Among 10 films that contain arsenic, a crystal with a minimum direct gap of 1.54 eV, within 0.04 eV, is sought. Each minimum direct gap comes from a PBEsol calculation in VASP 6.6.1, done one candidate after another. The table below lists the mean nearest-neighbour distance of each candidate, taken from earlier calculations.

```
candidate,crystal structure,film,mean nearest-neighbour distance (Å)
KMgAs(11-20),P6_3mc,4.5 Å,2.70
GaIn4Sb3As2(11-20),R3m,8.9 Å,2.67
Ga2AsP(100),Pmn2_1,7.9 Å,2.36
InAs(110),zinc blende,10.8 Å,2.62
Cd2AsCl(11-20),P3m1,6.7 Å,2.55
Al3Ga2As3P2(100),Imm2,4.0 Å,2.35
Ga3As2P(11-20),P3m1,3.9 Å,2.35
Al3Ga2As5(11-20),R3m,4.0 Å,2.40
GaIn2AsN2(11-20),P3m1,3.6 Å,2.05
Al3SbAsP(010),Cm,4.1 Å,2.38
```

For films that contain arsenic, earlier results indicate that the minimum direct gap is mostly smaller where the mean nearest-neighbour distance is larger, which informs the choice of candidate.

The search begins with GaIn4Sb3As2(11-20), which gives 0.78 eV.

Too low. Next comes Ga2AsP(100), whose mean nearest-neighbour distance is smaller at 2.36 Å, and it gives 1.08 eV.

Since the result is too low, GaIn2AsN2(11-20) is chosen for its smaller mean nearest-neighbour distance (2.05 Å). It gives 1.52 eV.

This matches the target of 1.54 eV within the tolerance, and after three runs the crystal sought has been found.